Matching a target surface energy within films with (10-10) faces

The search covers 10 films with (10-10) faces for a surface energy of 2.933 J/m², within 0.100 J/m². Each candidate is run separately with PBEsol in VASP. Each candidate's mean nearest-neighbour distance, taken from earlier calculations:

```
candidate          crystal structure    film  mean nearest-neighbour distance (Å)
AlAs(10-10)                 wurtzite  10.4 Å                                2.423
TiNbN2(10-10)                  P-3m1   7.6 Å                                2.083
YSc2N3(10-10)                  P-3m1   5.6 Å                                2.021
InSb(10-10)                 wurtzite   8.0 Å                                2.791
CoSn(10-10)                   P6/mmm  10.5 Å                                2.537
MgZn3Cd2S6(10-10)               P31m   5.9 Å                                2.314
V2WC3(10-10)                   P-62c   8.5 Å                                2.029
Hf3Sb2S3(10-10)                P-62m   6.3 Å                                2.472
Pb3Te2Se(10-10)                P-3m1  15.5 Å                                3.016
Mn3FeTe4(10-10)                P-3m1   7.1 Å                                2.613
```

Earlier results for films with (10-10) faces show that a larger mean nearest-neighbour distance mostly goes with a lower surface energy, which guides the choice.

Starting with InSb(10-10), the calculated surface energy is 0.371 J/m². To go up, the next choice is V2WC3(10-10), whose mean nearest-neighbour distance of 2.029 Å is smaller. It gives 3.167 J/m². Linear estimate: a mean nearest-neighbour distance of about 2.093 Å. Nearest remaining candidate TiNbN2(10-10) (2.083 Å), result 2.057 J/m². Outcome: none. By the search rule and the results so far, the mean nearest-neighbour distance should lie between 2.029 Å and 2.083 Å. No remaining candidate has a mean nearest-neighbour distance in that interval. The nearest value came from V2WC3(10-10) (3.167 J/m²).